Finding the biaxial strain in the (10-10) plane that gives YRu3Si2 (P6/mmm) the right strain normal to the plane

Calculations with PBEsol in VASP are used to track down the biaxial strain in the (10-10) plane at which the strain normal to the plane of YRu3Si2 (P6/mmm) comes to −1.2 %, allowing a margin of 0.3 %. Because runs can only be performed at -3, -1.5, +1.5 and +3 %, the question comes down to choosing among these settings.

At +3 %, the opening run comes out at −2.6 %. It is known that a crystal that is stretched in a plane usually gets thinner across it. Since the value found so far is too low, the search shifts accordingly to +1.5 %, where the result is −1.4 %. With that, the target of −1.2 % is met within the tolerance, and two runs turned out to be enough.